Which of 9 crystals that contain nickel has a minimum optical phonon frequency of 201.6 cm⁻¹, within 3.0 cm⁻¹? The candidates were calculated one at a time with AM05 in SIESTA to answer this.

Previous calculations supply the mean nearest-neighbour distance for all candidates, listed in the table that follows.

| candidate | mean nearest-neighbour distance (Å) |
|---|---|
| Al2NiRh (Heusler) | 2.54 |
| Al2NiAg (Heusler) | 2.61 |
| Ni3Si (Cu3Au type) | 2.45 |
| NiBi (NiAs type) | 2.64 |
| NiAs (NiAs type) | 2.42 |
| Fe3Ni (Cu3Au type) | 2.45 |
| NiCu2Ag (P4/mmm) | 2.57 |
| Ni3Ge (Cu3Au type) | 2.49 |
| ScNi2 (cubic Laves) | 2.54 |

Since earlier results for crystals that contain nickel mostly pair a larger mean nearest-neighbour distance with a lower minimum optical phonon frequency, candidates were chosen with this in mind.

1. The first calculation, for Ni3Ge, gives a minimum optical phonon frequency of 175.5 cm⁻¹.
2. The value is too low, which points to a crystal with a smaller mean nearest-neighbour distance, and Ni3Si, whose mean nearest-neighbour distance is 2.45 Å, yields 203.4 cm⁻¹.

This is the crystal the search was looking for, so no further candidates were examined.